Question: at what biaxial strain in its plane does the minimum direct gap of In2PBr (single layer) reach 1.00 eV, within 0.01 eV? I answered this with PBEsol calculations in VASP. There are no runs outside -1.2, 0, +1.2 and +2.4 %, so intermediate settings cannot be checked.

A first run at 0 % yields 0.93 eV. Too low. With a single point the direction is unknown, so a second run at +2.4 %: 0.79 eV. A straight-line estimate through the last two runs gives about -1.2 %. Running the nearest setting, -1.2 %, yields 1.00 eV. That is close enough to 1.00 eV to be within the tolerance, so no further runs are needed.